## Searching crystals that contain hafnium for a crystal with the wanted density of states near the Fermi level

I search 8 crystals that contain hafnium for a density of states near the Fermi level of 0.406 states/eV per atom, within 0.005 states/eV per atom. Each candidate gets its own rev-vdW-DF2 calculation in CP2K. I relaxed the crystal structures beforehand with r2SCAN+rVV10, a different method from the one behind these values.

For each candidate, the mean atomic mass is already known. The table gives it.

| candidate | mean atomic mass (u) |
|---|---|
| HfWSe2S2 | 97.4 |
| HfSi2C3 | 45.1 |
| HfSnTe2Se2 | 118.4 |
| HfWTe2Se2 | 129.2 |
| HfWSe4 | 113.0 |
| HfTiTe2Se2 | 106.6 |
| HfMoTe2Se2 | 114.6 |
| HfPtTe2Se2 | 131.1 |

Earlier results for crystals that contain hafnium show that those with a higher mean atomic mass mostly have a lower density of states near the Fermi level, and I use that to guide the choice.

My first calculation is for HfSnTe2Se2 and gives 0.219 states/eV per atom.

The result falls short, so a crystal with a lower mean atomic mass comes next. For HfSi2C3 (45.1 u) I get 0.407 states/eV per atom.

This lies within the tolerance, so the search ends with this crystal after two runs.